We used VASP with r2SCAN to work out which biaxial strain in the (11-20) plane gave MoN (NiAs type) a density of 8.87 g/cm³, allowing 0.01 g/cm³ either way. Only the settings 0, +0.75, +1.5 and +2.25 % are admissible for the calculations.

At 0 %, the starting point, the calculation gave 9.13 g/cm³. Since stretching a crystal usually lowers its density, and our value was too high, we went to +0.75 % next. It came out at 9.04 g/cm³.

A straight line through the last two runs reached the target at about +2.17 %. The nearest setting available was +2.25 %, and it gave 8.87 g/cm³. This was close enough to 8.87 g/cm³, so no further runs were needed.